This section searches 9 crystals of four elements for one whose formation energy equals -2.742 eV/atom, allowing a deviation of 0.080 eV/atom. Each candidate is calculated separately in VASP 6.6.1 with revTPSS.

The volume per atom of each candidate is known from earlier calculations and is listed in the following table.

<table>
<tr><th>candidate</th><th>volume per atom (Å³)</th></tr>
<tr><td>CdCuSnO3 (Pmm2)</td><td>17.782</td></tr>
<tr><td>LaAl2BiO6 (P-3m1)</td><td>13.312</td></tr>
<tr><td>BaTi2PbO6 (Amm2)</td><td>12.725</td></tr>
<tr><td>K2TaNbO6 (P4mm)</td><td>13.018</td></tr>
<tr><td>Ba2ZnTeO6 (Fm-3m)</td><td>13.678</td></tr>
<tr><td>VMo3Si4Ge4 (Imm2)</td><td>13.921</td></tr>
<tr><td>Na2CdSe2O6 (R-3m)</td><td>14.904</td></tr>
<tr><td>LaScAl2O6 (P-3m1)</td><td>11.973</td></tr>
<tr><td>TiGe4SnO12 (C2)</td><td>13.286</td></tr>
</table>

The choice of candidates draws on earlier results for crystals of four elements, which indicate that a larger volume per atom mostly goes together with a higher formation energy.

Starting with LaScAl2O6, the calculated formation energy is -3.123 eV/atom. This value is too low, so a crystal with a larger volume per atom is considered next: BaTi2PbO6, whose volume per atom is 12.725 Å³. It gives -2.758 eV/atom. As this value is within the tolerance of the target, the search is concluded, and this crystal is the one sought.